At which strain along [001] under uniaxial stress does the Drude plasma energy of W (bcc) reach 7.81 eV, within 0.01 eV? This section answers the question with PBEsol calculations in the unnamed plane-wave code. Calculations are available only at -3, -2, -1 and 0 %.

A first calculation at −2 % yields 7.91 eV. The value exceeds the target, but one run alone does not reveal the direction to go. A second run at −3 % gives 7.98 eV.

From a linear estimate through the last two points, the target lies at about −0.6 %. The next run therefore uses −1 % and gives 7.82 eV. The result is close enough to 7.81 eV to lie within the tolerance, so the search stops here.